For MnGa4 (Im-3m), the volume per atom depends on biaxial strain in the (001) plane. The aim is a value of 17.1 Å³, within 0.1 Å³. The calculations are done with PBEsol in VASP 6.6.1. The settings at which a calculation may be performed are restricted to 0, +1.2, +2.4 and +3.6 %.

Start at 0 %. The result is 16.8 Å³. So far the result was too low. It is known that stretching a crystal usually gives it more volume. That pointed to +1.2 % as the next setting. The run gave 17.1 Å³. The target is met within the tolerance. That ends the search after two runs.